**Finding the share of Ge replaced by Si that gives Ge4Sn (C2/m) a chosen formation energy**

Calculations with r2SCAN in VASP 6.6.1 seek the share of Ge replaced by Si at which the formation energy of Ge4Sn (C2/m) equals 0.0452 eV/atom, within 0.0030 eV/atom. Calculations are available only at 0, 12.5, 50, 87.5 and 100 %.

The first run is made at 100 %. The result is 0.0906 eV/atom. A result that is too high at an extreme setting leaves settings on one side only. The search therefore continued with 50 %. This run gave 0.0739 eV/atom. The direction was right, but the step was too short. A run at 0 % follows. The result is 0.0342 eV/atom. A straight line through the last two runs reaches the target at about 14 %. The nearest available setting is 12.5 %. It gives 0.0469 eV/atom. The value is within the tolerance of the target, so the search stopped.